The mean nearest-neighbour distance of Sc2GaN3 (P-3m1) as a function of biaxial strain in the (0001) plane: locating the target

The question for Sc2GaN3 (P-3m1) is at which biaxial strain in the (0001) plane its mean nearest-neighbour distance reaches 2.211 Å, within 0.002 Å. We are answering it with PBEsol calculations in the unnamed code. Runs are only possible at -1.2, 0, +1.2 and +2.4 %.

First up is the run at -1.2 %, which gives 2.169 Å. Our current value is too low, and stretching a crystal usually moves its atoms apart. That tells us which side to search, so the next setting was +1.2 %, giving 2.197 Å. A linear estimate from the last two runs points to about +2.4 %. The nearest available setting is +2.4 %, and it gives 2.211 Å. We are now within the tolerance of the target, so no further runs are needed. In total the search took three runs.

The table below lists every run described above, in the order in which it was done.

```
strain (%)  mean nearest-neighbour distance (Å)
-1.2                                      2.169
1.2                                       2.197
2.4                                       2.211
```